### In search of the right strain along [0001] under uniaxial stress: the uniaxial stress of B2O3 (P3_121)

The aim here is to find the strain along [0001] under uniaxial stress at which B2O3 (P3_121) attains a uniaxial stress of −1.07 GPa, to within 0.20 GPa. The answer comes from calculations with r2SCAN, run in VASP. Calculations are available only at the following settings: -3, -1.5, +1.5 and +3 %.

At +1.5 %, the starting point, the calculation returns 0.82 GPa.

It is well established that more stretching needs more tensile stress. As the current result was too high, the setting −1.5 % was the sensible next choice, and it returned −1.00 GPa. The value is acceptably close to −1.07 GPa, and no further runs are required.